TaNbCo6 (P4/mmm): finding the right pressure for a target density

Take TaNbCo6 (P4/mmm). Which pressure gives it a density of 10.895 g/cm³, to within 0.030 g/cm³? We'll find out by running PBE in SIESTA 5.4.2. We can't pick any setting we like. We can run at 0, 4, 8, 12 and 16 GPa, and only there.

First run: 4 GPa. Result: 11.056 g/cm³. Right now we are too high. Here is the physics: pressure raises the density. That points to 0 GPa. The result is 10.887 g/cm³. That is close enough to 10.895 g/cm³. The search is done after two runs.